## A worked search: matching a target maximum zone-centre phonon frequency without LO shift among crystals that contain indium

We want to find, among 13 crystals that contain indium, a crystal with a maximum zone-centre phonon frequency without LO shift of 469 cm⁻¹, allowing 30 cm⁻¹ either way. The maximum zone-centre phonon frequency without LO shift is calculated for one candidate after another with LDA in SIESTA.

Here is the mean nearest-neighbour distance for each candidate, as found in earlier calculations.

```
candidate           mean nearest-neighbour distance (Å)
MgIn2O4 (spinel)                                 2.0691
InSn2N (P6_3/mmc)                                2.6213
In2AgAuS4 (I-4)                                  2.4721
InSb (zinc blende)                               2.8054
GaInAs2 (P-4m2)                                  2.5065
InBPN (R3m)                                      1.8071
ScInN2 (R-3m)                                    2.2474
In2SeS2 (P-3m1)                                  2.5044
GaInN2 (P-4m2)                                   2.0054
InBPN (P3m1)                                     1.8129
In2AsP (R3m)                                     2.5599
ZrIn3N4 (Pm-3m)                                  2.3245
In4TeSeS2 (P3m1)                                 2.6318
```

Earlier results for crystals that contain indium show that those with a larger mean nearest-neighbour distance mostly have a lower maximum zone-centre phonon frequency without LO shift. We can use this to guide our choice.

We start with InBPN (R3m). The calculation gives 988 cm⁻¹. Too high. The next candidate should have a larger mean nearest-neighbour distance, so we take In2AgAuS4, at 2.4721 Å, and get 320 cm⁻¹. From a linear estimate through the last two points, the target lay near a mean nearest-neighbour distance of 2.3238 Å. The nearest candidate left was ZrIn3N4, with 2.3245 Å. Its result was 478 cm⁻¹. We are now close enough to the target of 469 cm⁻¹, and this crystal is the one we wanted.